The task was to find the thickness of a film with (11-20) faces that brought the net spin moment per atom of CoPdO2 (R-3m) to 0.13 μB, within 0.01 μB. Each run was a PBEsol calculation done in Quantum ESPRESSO. We could only run calculations at 4.2, 5.6, 7 and 8.4 Å, so we limited the search to these settings.

At 7 Å, the first calculation gave 0.18 μB. Too high. One run did not tell us the direction, so we made a second one at 4.2 Å and got 0.33 μB. The change went against us, so we tried 8.4 Å on the opposite side. It gave 0.13 μB. That was close enough, and the search ended here.